For ZrFe6Ge6 (P6/mmm), runs with PBEsol in GPAW 26.7.0 were used to locate the biaxial strain in the (11-20) plane that gives a maximum atomic spin moment of 2.00 μB ± 0.02 μB. Prior to these calculations, all structures had been relaxed using r2SCAN. Calculations are available only at the following settings: -2.4, -1.2, 0, +1.2 and +2.4 %.

A first calculation at 0 % gives 1.81 μB. The value is too low, and a single point does not indicate the direction of change. A second run at +1.2 % gives 1.93 μB.

On a straight line through the last two results, the target lies at approximately +1.9 %. At +2.4 %, the closest available setting, the value is 2.01 μB. This is within the tolerance, and the search ends here.